We look for the volume per atom that brings the pressure of Yb (bcc) to -1.7 GPa (tolerance 0.1 GPa), calculating with revPBE in the unnamed plane-wave code. Runs are only possible at the settings 35.409, 37.466, 38.36, 39.835 and 41.31 Å³.

The search begins at 39.835 Å³, with a result of -1.1 GPa. The current result is too high, and a smaller volume means a higher pressure. The search therefore moves to 41.31 Å³ and obtains -1.6 GPa. That is close enough to the target of -1.7 GPa, and no further runs are needed.